# A crystal with a chosen density among crystals of two elements

To find, among 10 crystals of two elements, the one with a density of 9.78 g/cm³, within 0.20 g/cm³, I calculated the candidates one by one using PBE in the unnamed plane-wave code.

For every candidate the mean atomic mass was already available, as the table below shows.

| candidate | mean atomic mass (u) |
|---|---|
| Si3F (P6_3/mmc) | 25.81 |
| KOs (WC type) | 114.66 |
| Mg3Te2 (P6/mmm) | 65.62 |
| PbH2 (P6_3/mmc) | 69.74 |
| As3S2 (P-3m1) | 57.78 |
| TiC2 (Pmmm) | 23.96 |
| SiC (Cmm2) | 20.05 |
| ZnSe (CsCl type) | 72.18 |
| Be2Sb (I4/mmm) | 46.59 |
| TeO4 (P4_2/nnm) | 38.32 |

Since earlier results for crystals of two elements show that a higher mean atomic mass mostly comes with a higher density, I let this guide the choice.

1. To begin with I took Be2Sb, which gave 4.71 g/cm³.
2. That is too low, so next I took a crystal with a higher mean atomic mass: ZnSe, whose mean atomic mass is 72.18 u. It gave 6.46 g/cm³.
3. Being too low, the result pointed to a crystal with a higher mean atomic mass. That was KOs, at 114.66 u, with a result of 9.83 g/cm³.

This is therefore the crystal the search was meant to find, reached after three runs.